Among 14 crystals that contain oxygen, one is sought whose mean nearest-neighbour distance equals 2.145 Å to within 0.040 Å. Candidates are calculated one by one with LDA in SIESTA.

The mean atomic mass of each candidate is already known and is listed below.

| candidate | structure | mean atomic mass (u) |
|---|---|---|
| Zn6WO8 | Fm-3m | 47 |
| KLiTa2O6 | R3 | 50 |
| LiCuO | Cmcm | 29 |
| K8SiSn3O12 | Pm | 37 |
| GeSnO2 | P4mm | 56 |
| Li2Nb2PbO7 | I4/mmm | 43 |
| Sb2PIO | P4/nmm | 83 |
| BaO | P4/nmm | 77 |
| MgCdC2O6 | R-3 | 26 |
| Na2TaNbO6 | R-3 | 42 |
| HfSiO4 | Cmmm | 45 |
| Li2MgNb2O7 | I4/mmm | 28 |
| TiSi2O6 | C222 | 22 |
| CuScO2 | R3m | 35 |

The choice is guided by earlier results for crystals that contain oxygen. In these, a higher mean atomic mass mostly accompanies a larger mean nearest-neighbour distance.

The search starts with Li2MgNb2O7, which gives 2.001 Å. A value below the target calls for a higher mean atomic mass. The choice is CuScO2, whose mean atomic mass is 35 u, and its result is 1.961 Å. The value for CuScO2 went against the rule of thumb, away from the target. This shows that the mean atomic mass does not account for everything. The search carries on. Since the value is too low, the search moves to a higher mean atomic mass. Zn6WO8, with 47 u, gives 2.067 Å. Joining the last two results by a straight line gives a mean atomic mass of about 56 u for the target. GeSnO2, whose mean atomic mass is 56 u, is the nearest remaining choice and gives 2.122 Å. The result matches the target of 2.145 Å within the tolerance. This crystal is the one looked for.